# Selecting from crystals of space group P-1 that contain oxygen by Young's modulus

This record asks which of 12 crystals of space group P-1 that contain oxygen has a Young's modulus of 191.87 GPa, to within 7.00 GPa. The Young's modulus is calculated for one candidate at a time with MACE-MPA-0+D3(BJ) in MACE. Earlier calculations give the following values of mean nearest-neighbour distance for the candidates:

```
candidate	mean nearest-neighbour distance (Å)
AsP2H5O10	1.2608
Na4Zn2GeSnO8	2.1027
La4ScIn3O12	2.1882
Ba2Sr2ZrHf3O12	2.2094
In2Ge4O11	1.7989
RbBH8O7	1.1894
Al2Ge4O11	1.7513
La4Sc3InO12	2.1570
Ga2Ge4O11	1.7626
CaAl2Ga2O7	1.8214
Ga8GeSnO16	1.8809
H5SeC9ClO	1.2843
```

Earlier results for crystals of space group P-1 that contain oxygen show that those with a larger mean nearest-neighbour distance mostly have a higher Young's modulus, and this guided the choice of candidates.

1. The first candidate is Al2Ge4O11, with a Young's modulus of 72.89 GPa.
2. As the result falls short of the target, the next candidate has a larger mean nearest-neighbour distance. Ba2Sr2ZrHf3O12 (2.2094 Å) yields 224.78 GPa.
3. Draw a straight line through the last two results. It reaches the target near a mean nearest-neighbour distance of 2.1101 Å. The closest remaining candidate is Na4Zn2GeSnO8 (2.1027 Å), and it gives 159.29 GPa.
4. On a linear estimate the target corresponds to a mean nearest-neighbour distance of about 2.1558 Å. Among those left, La4Sc3InO12 lies closest with 2.1570 Å. Its result is 195.71 GPa.

That matches 191.87 GPa closely enough, so the search stops after four runs.